This section determines, by calculation with MACE-MPA-0 in MACE 0.3.16, the share of Ge replaced by Si that gives Ge (R-3) a volume per atom of 19.694 Å³ to within 0.100 Å³. At settings other than 0, 12.5, 50 and 87.5 %, no runs could be done.

The first run, at 12.5 %, gives 21.196 Å³.
As the value is too high and its dependence on the setting is not yet known, a second calculation is performed at 0 %. It yields 21.598 Å³.
By a linear estimate based on the last two runs, the target lies at about 59 %. The next run is therefore at 50 %, with the result 19.673 Å³.
Since this value satisfies the tolerance, the search terminates after three runs.

For reference, the complete sequence of runs is given below.

```
share replaced (%),volume per atom (Å³)
12.5,21.196
0,21.598
50,19.673
```